Target: a mean nearest-neighbour distance of 1.8937 Å for Si7SnC8 (P3m1), within 0.0007 Å. I vary the biaxial strain in the (0001) plane and calculate with r2SCAN, using GPAW. The available settings are -1.6, -0.8, 0, +0.8 and +1.6 %, and nothing in between.

I start at 0 %. It gives 1.8988 Å. I need to correct a value that is too high. Given that stretching a crystal usually moves its atoms apart, the setting to try is −1.6 %. It yields 1.8924 Å. The target sits between the results at −1.6 % and 0 %. So I run −0.8 %. Result: 1.8961 Å. I found no setting within the tolerance. Between the neighbours −1.6 % and −0.8 % the result passes 1.8937 Å, at about −1.32 % if I draw a straight line. The nearer of the two is −1.6 %, with 1.8924 Å.